A search over crystals that contain strontium for a given volume per atom

Among 11 crystals that contain strontium, one is sought with a volume per atom of 14.26 Å³, within 0.20 Å³. Since each volume per atom must be calculated with PBE+U in VASP, the candidates are taken one by one.

For all candidates, the mean atomic mass is known in advance:

| candidate | mean atomic mass (u) |
|---|---|
| Sr3CoSb2O9 (Immm) | 47.29 |
| Sr4VMoO8 (Cmmm) | 44.67 |
| SrCrInO4 (Pnma) | 45.49 |
| Sr2FeCuF9 (P2_1) | 35.82 |
| Sr3MnSnO6 (R-3c) | 48.41 |
| Ba3SrCo2O6 (Cc) | 59.46 |
| Sr2CoAu2O6 (I4/mmm) | 65.83 |
| Ba2SrCo3O6 (P6_322) | 52.92 |
| SrCr2Co2O8 (R-3) | 33.65 |
| Sr2NiWO6 (I4/m) | 51.38 |
| Sr4GdGa9 (R-3m) | 81.09 |

The choice is guided by earlier results for crystals that contain strontium, which show that those with a higher mean atomic mass mostly have a larger volume per atom. For Ba2SrCo3O6, taken first, the result is 18.43 Å³. This is too high, so a crystal with a lower mean atomic mass is chosen next: Sr2FeCuF9, with a mean atomic mass of 35.82 u. It gives 14.31 Å³. Since this is within the tolerance, this crystal is the one that was looked for.